We searched for the biaxial strain in the (001) plane at which CsCaF3 (cubic perovskite) had a strain normal to the plane of -0.668 %, allowing a deviation of 0.090 %. All runs used MACE-MPA-0+D3(BJ) in MACE. We restricted ourselves to -2, -1, +1 and +2 %, because no calculations could be carried out at any other setting.

At -2 %, the first calculation gave 1.011 %. At this point the value was too high. We knew that a crystal that is stretched in a plane usually gets thinner across it, so we chose -1 % as the next setting, on the side that this pointed to. It gave 0.496 %. Using a linear estimate from the last two runs, we expected the target at about +1.3 %. The run at +1 %, the nearest available setting, gave -0.468 %. The value moved toward the target but did not reach it. We went further to +2 %, which gave -0.911 %. The search finished with no match. Between the neighbouring settings +1 % and +2 % the result passed through the target of -0.668 %, but neither run came within the tolerance. The closer of the two was +1 %, which gave -0.468 %. A straight line through both results reached the target at about +1.5 %.